**Which strain along [001] under uniaxial stress gives Mg3Zn5O8 (Pm) the right volume per atom**

We want to find the strain along [001] under uniaxial stress at which Mg3Zn5O8 (Pm) has a volume per atom of 11.824 Å³, give or take 0.005 Å³. To get there, we run PBEsol in VASP 6.6.1. The runs are limited to -1, 0, +1 and +2 %, with nothing in between.

Starting at 0 %, we get 11.857 Å³.

The value so far is too high, and we know that stretching a crystal usually gives it more volume. That points us to -1 %, which gives 11.822 Å³.

That lands inside the tolerance around the target of 11.824 Å³, so we stop.